## Setting the mean nearest-neighbour distance of Y2Sc5N7 (R-3m) by biaxial strain in the (0001) plane

The aim here is to find the biaxial strain in the (0001) plane at which Y2Sc5N7 (R-3m) has a mean nearest-neighbour distance of 2.269 Å, give or take 0.001 Å. Each run uses PET-OMAD-S in UPET 0.3.1. The available settings are limited to -2.25, -1.5, -0.75 and 0 %.

Run one is at 0 % and comes out at 2.278 Å.
So far the result is too high, and stretching a crystal usually moves its atoms apart. That points to −0.75 %, and the run there gives 2.268 Å.
That is within tolerance of the target, so the search stops here after two runs.